The question considered here is which strain along [100] under uniaxial stress brings the maximum atomic spin moment of HfVN2 (P4/mmm) to 1.74 μB, to within 0.01 μB. It is answered by calculations in CP2K 2026.2 with PBE. Runs were possible at -3.6, -2.4, -1.2 and 0 % only, and the discussion below is confined to these settings.

The search begins at 0 %, where the result is 1.81 μB.

With the initial run placed at the end of the range and its result lying above the target, every remaining candidate setting lies on a single side. Of these, -2.4 % is taken next, and it gives 1.74 μB. This lies within the tolerance, and the search therefore ends after two runs.